## Locating a target degree of spin polarisation near the Fermi level within crystals of space group P3m1 that contain copper

PBEsol calculations in GPAW 26.7.0 are used to identify, among 11 crystals of space group P3m1 that contain copper, a crystal whose degree of spin polarisation near the Fermi level equals 65.5 % within 2.0 %. One candidate is calculated at a time.

Earlier calculations provide the volume per atom of every candidate, and these values are collected below.

```
candidate  volume per atom (Å³)
Cu2PtRh                    13.2
CoNiCuIr                   12.0
NiCuPt                     12.6
CoCu                       10.9
Co5CuPt2                   12.1
Al2Co5Cu                   11.4
CoCuAgIr                   13.4
CoNiCu                     10.8
NiCu                       10.9
AlCoCuIr                   12.6
Co5CuAg2                   12.3
```

The choice of candidates is guided by earlier results for crystals of space group P3m1 that contain copper, in which those with a larger volume per atom mostly show a lower degree of spin polarisation near the Fermi level.

A value of 3.1 % is obtained for AlCoCuIr, the first candidate.

Since this result is too low, a crystal with a smaller volume per atom is selected next: CoNiCu, with 10.8 Å³, which gives 66.4 %.

This crystal is therefore the one sought, and the search was ended after two runs.